This section looks for a crystal among 12 crystals that contain cadmium whose bulk modulus is 42.31 GPa, within 2.00 GPa. Candidates are calculated one after another with PET-OMat-S in UPET.

Earlier calculations give the mean nearest-neighbour distance for every candidate, as listed here.

```
candidate    structure  mean nearest-neighbour distance (Å)
Cd7Ag            Fm-3m                               3.1354
Be4CdTe5         I-4m2                               2.5047
Cd3CoAgPd3        P4mm                               2.7809
CdNi4Ge          P-6m2                               2.4356
Mg3ZnCd2Te6       P31m                               2.7687
Cd4Hg2SeS5        P3m1                               2.5852
CdHgTeS           P3m1                               2.6536
CdHg4S5           P3m1                               2.5904
CdCu3O4             Pm                               1.9733
Be3Cd2TeS4         R3m                               2.2504
CdCu2PbTe4       I-42m                               2.6776
MgCdHg3Se5        Imm2                               2.6727
```

Guided by earlier results for crystals that contain cadmium, the search assumes that a larger mean nearest-neighbour distance mostly means a lower bulk modulus.

The search begins with Cd4Hg2SeS5, which gives 49.65 GPa. That is too high, so a crystal with a larger mean nearest-neighbour distance comes next: MgCdHg3Se5, with 2.6727 Å. It gives 42.58 GPa. Here the search is complete. This is the crystal that matches 42.31 GPa.